## Density of KAg2PS4 (I-42m) as a function of pressure

The question addressed is at which pressure the density of KAg2PS4 (I-42m) comes to 4.207 g/cm³, within 0.030 g/cm³. It is answered with PBEsol calculations in VASP. Runs are possible only at the following settings: 0, 2, 4 and 6 GPa.

A value of 4.432 g/cm³ results from the initial run at 6 GPa. Because pressure raises the density, and the value so far is too high, the search was moved to 4 GPa. A value of 4.281 g/cm³ was found. The change was in the right direction but too small. A further step to 0 GPa is made and gives 3.927 g/cm³. The target is enclosed by the runs at 0 GPa and 4 GPa, so 2 GPa is calculated next and gives 4.115 g/cm³. Neither 2 GPa nor 4 GPa gives a result within the tolerance, although the target of 4.207 g/cm³ lies between them and no setting exists between the two. The best of them is 4 GPa, at 4.281 g/cm³. A straight line between their results meets 4.207 g/cm³ at about 3.1 GPa.